Tuning the density of NbPd3 (I4/mmm) by biaxial strain in the (100) plane

The question is at what biaxial strain in the (100) plane the density of NbPd3 (I4/mmm) reaches 10.74 g/cm³, to within 0.02 g/cm³. It is answered by calculations with PBE in CP2K 2026.2. Runs can only be done at -2.4, -1.2, 0, +1.2 and +2.4 %. Nothing in between is available.

The first run, at 0 %, gives 10.92 g/cm³.

+2.4 % was chosen next because stretching a crystal usually lowers its density and the last value was too high. It comes out at 10.73 g/cm³.

That is near enough to 10.74 g/cm³. Search finished after two runs.

An interpolation between the runs suggests that 10.74 g/cm³ itself would come at roughly +2.27 %.